Calculations with r2SCAN+rVV10 in the unnamed plane-wave code are used to identify which of 10 crystals of the CdI2 type reaches a volume per atom of 9.60 Å³, within 0.50 Å³, by taking the candidates one at a time. The following table gives the known mean atomic mass of each candidate.

| candidate | mean atomic mass (u) |
|---|---|
| CoCl2 | 43.3 |
| SnS2 | 60.9 |
| CoBr2 | 72.9 |
| ZrS2 | 51.8 |
| VSe2 | 69.6 |
| SiO2 | 20.0 |
| Ti2O | 37.2 |
| TiS2 | 37.3 |
| TiSe2 | 68.6 |
| TiTe2 | 101.0 |

Earlier results for crystals of the CdI2 type show that those with a higher mean atomic mass mostly have a larger volume per atom as well. This trend guides the choice of which candidate to try next.

Our first calculation is for VSe2, and it returns a volume per atom of 20.52 Å³. Since the value lies above the target, we turn to a crystal with a lower mean atomic mass, namely SiO2 with 20.0 u, and obtain 9.35 Å³. Because this result meets the target of 9.60 Å³ within the tolerance, this crystal is the one the search was after.